**What strain along [11-20] under uniaxial stress gives MgGeO3 (R-3) the minimum direct gap we want?**

At which strain along [11-20] under uniaxial stress does the minimum direct gap of MgGeO3 (R-3) reach 6.20 eV, give or take 0.01 eV? Calculations with HSE06@PBE in GPAW 26.7.0 can answer that. The atomic positions and cell shapes come from an earlier relaxation with LDA. Runs are possible at -0.75, 0, +0.75 and +1.5 %, and at no other settings.

A first calculation at 0 % yields 6.15 eV. That is too low, and a single run does not show which way to go, so the next run is at +1.5 %. It gives 5.99 eV.

The last two runs, joined by a straight line, reach the target at roughly -0.47 %. So the next run is at -0.75 %, the nearest setting available, giving 6.20 eV. That is within the tolerance, so the search ends here after three runs.